Exercise: adjusting the share of Al replaced by B to set the density of AlN (wurtzite)

At what share of Al replaced by B does the density of AlN (wurtzite) reach 3.50 g/cm³, to within 0.01 g/cm³? We answer this with calculations using PBEsol in Quantum ESPRESSO. The runs are restricted to 0, 25, 50, 75 and 100 %, and no other settings can be used.

At 75 %, the first calculation gives 3.44 g/cm³. This lies below the target, and one point alone does not tell us which way to move. At 100 % we obtain 3.50 g/cm³. The target of 3.50 g/cm³ is met within the tolerance, and the search ends here.